**The biaxial strain in the (110) plane that gives CuBiSeO (P4/nmm) a chosen density**

The target is a density of 8.910 g/cm³ for CuBiSeO (P4/nmm), within 0.020 g/cm³. The setting to vary is biaxial strain in the (110) plane. Each run uses PET-OMat-S in UPET. The settings at which a calculation may be performed are restricted to -3, -2, -1 and 0 %.

A first calculation at -1 % gives 8.704 g/cm³. So far the result was too low. It is known that stretching a crystal usually lowers its density. That pointed to -3 % as the next setting. The run gave 8.910 g/cm³. The target is met within the tolerance. That ends the search after two runs.